Here we search for one setting. What biaxial strain in the (110) plane brings the strain normal to the plane of Nb3Ge (Pm-3n) to 1.9 %? We accept any result within 0.2 %. The runs use VASP 6.6.1 with r2SCAN. Runs are possible at -2, -1, +1 and +2 %, and at no other setting.

The first run is at -1 %. It gives 1.1 %. Physics tells us that a crystal that is stretched in a plane usually gets thinner across it. The value is too low, so we step to -2 %. The result is 2.0 %.

That meets the tolerance. No further runs are needed. An interpolation between runs puts exactly 1.9 % at roughly -1.89 %.